A search of crystals that contain silicon for a given band gap

The task is to find, among 11 crystals that contain silicon, one with a band gap of 2.7 eV, within 0.2 eV. Candidates are calculated one by one with MS1 in VASP 6.6.1.

For each candidate, the mean nearest-neighbour distance is known from earlier calculations. The table shows these values.

```
candidate	structure	mean nearest-neighbour distance (Å)
Si3GeO8	Pmmm	1.78
SiC	P6_3mc	1.89
Li2CdSiTe4	I-42m	2.62
BaSi2	CdI2 type	2.74
TiCo2Si2	I4/mmm	2.32
Be2SiSnAs4	I-4	2.32
CdCu2SiTe4	I-42m	2.59
SiSn	P6_3mc	2.61
Be2SiSnSb2As2	P1	2.37
Si3N4	P6_3/m	1.73
SiGeN2O	P2_1	1.69
```

The choice is guided by earlier results. For crystals that contain silicon, a larger mean nearest-neighbour distance mostly means a smaller band gap. For the first candidate, SiGeN2O, the band gap is 4.4 eV. Too high. Next comes SiC, whose mean nearest-neighbour distance is larger at 1.89 Å. Its result is 2.7 eV. The result matches the target within the tolerance. The search ends with this crystal after two runs.